# Matching a wanted maximum zone-centre phonon frequency without LO shift among crystals of space group P3m1

This search runs through 10 crystals of space group P3m1, one PBEsol calculation in VASP at a time, until a maximum zone-centre phonon frequency without LO shift of 1196.00 cm⁻¹, within 40.00 cm⁻¹, turns up.

Earlier work has calculated the volume per atom for all candidates. The table lists them.

| candidate | volume per atom (Å³) |
|---|---|
| Zn3Te2Se | 26.1 |
| MgHg3O4 | 15.9 |
| InBN2 | 10.4 |
| MgZn3O4 | 11.9 |
| InB3N4 | 7.9 |
| AlGaInAs3 | 24.6 |
| MgCdHgSe3 | 27.8 |
| NaPTeSe | 30.9 |
| Cd3HgTe2Se2 | 31.3 |
| Al2GaSb3 | 29.1 |

Earlier data on crystals of space group P3m1 suggest that the volume per atom and the maximum zone-centre phonon frequency without LO shift move apart: a larger volume per atom mostly comes with a lower maximum zone-centre phonon frequency without LO shift. The choice of candidates follows this.

Cd3HgTe2Se2 goes first, with a maximum zone-centre phonon frequency without LO shift of 186.65 cm⁻¹. The result falls short. The next candidate, InB3N4, has a smaller volume per atom of 7.9 Å³ and yields 1183.89 cm⁻¹. With that, the search finds its crystal and ends.